This workflow searches for the share of W replaced by Fe that brings the lattice parameter a of CoNiW2 (Pmmm) to 2.48 Å (tolerance 0.01 Å). Each run is a PBEsol calculation in VASP 6.6.1. Runs are possible at 0, 25, 50, 75 and 100 % and at no other setting.

Starting at 75 % gives a value of 2.50 Å. Since the value is too high and one run gives no sense of direction, 25 % is tried next. The result is 2.60 Å. The last step went the wrong way, so the next run is at 100 %, on the other side. It gives 2.48 Å. That is within the tolerance of the target value, and no further runs are needed.